## Pressure as a means to set the minimum direct gap of W2Mo2SeS7 (P3m1)

LDA calculations with PySCF 2.15.1 locate the pressure giving W2Mo2SeS7 (P3m1) a minimum direct gap of 1.110 eV (tolerance 0.004 eV). All crystal structures had been relaxed with r2SCAN+D3(BJ) prior to these calculations. Calculations are available only at 0, 0.5, 1, 1.5 and 2 GPa.

At 0.5 GPa, the result is 1.086 eV. Too low, but the trend is not yet known. A second run at 1 GPa yields 1.109 eV. This is within tolerance of the target, and no further runs are needed.